Matching a wanted volume per atom among crystals that contain sulfur

This section looks for one among 13 crystals that contain sulfur with a volume per atom of 19.68 Å³, within 0.60 Å³. Candidates are calculated one at a time with PBE in VASP 6.6.1.

The table lists each candidate with its mean atomic mass, which is already known.

```
candidate         structure  mean atomic mass (u)
Cd2SO                  P3m1                  68.2
WS2                  rutile                  82.7
ZrFeS3     cubic perovskite                  48.6
Si2Te4S               P-3m1                  85.5
SnS4                  Im-3m                  49.4
Tl2S3                P4/mmm                 101.0
NbInS4               P4/mmm                  56.0
RbTlS                   R3m                 107.3
Ga2S                   R-3m                  57.2
ScSbS3                 P4mm                  52.6
Be2CdS2                Cmmm                  38.9
Hf2SnS3              P6/mmm                  95.3
SnS                    Cmmm                  75.4
```

Earlier work on crystals that contain sulfur gives a rule. A higher mean atomic mass mostly means a larger volume per atom. The search follows this rule. The first calculation is for ScSbS3. Its volume per atom is 24.86 Å³. This lies above the target. A crystal with a lower mean atomic mass is tried next: Be2CdS2, at 38.9 u. The result is 19.16 Å³. The value is close enough to 19.68 Å³. This crystal is therefore the answer.